### Candidates among crystals that contain lanthanum for a set formation energy

Among 12 crystals that contain lanthanum, we look for one with a formation energy of -0.5853 eV/atom ± 0.1000 eV/atom. Candidates are calculated one by one with r2SCAN in VASP 6.6.1.

Known values of mean atomic mass for all candidates:

| candidate | mean atomic mass (u) |
|---|---|
| LaScAl4 (F-43m) | 49 |
| LaAuO2 (Pnnm) | 92 |
| La2NiHgO6 (R-3) | 63 |
| La2Ni2Sn (P4/mbm) | 103 |
| LaGe3 (Cu3Au type) | 89 |
| NaLaZr2O6 (Pmma) | 44 |
| LaRhSi3 (I4mm) | 65 |
| SrLaAlO4 (I4mm) | 45 |
| La2Al3BiO9 (P-3m1) | 47 |
| LaB2ClO4 (P-1) | 32 |
| La2MnAlSe6 (Fm-3m) | 83 |
| La5Sn3Cl (P6_3/mcm) | 121 |

Earlier calculations on crystals that contain lanthanum show mean atomic masses and formation energies rising mostly together: a higher mean atomic mass tends to come with a higher formation energy. The search relies on this. The first calculation, for SrLaAlO4, gives a formation energy of -3.5041 eV/atom. The value is too low. Moving to a higher mean atomic mass, we take La2Ni2Sn, whose mean atomic mass is 103 u, and obtain -0.5301 eV/atom. This crystal is the match, and the search concludes.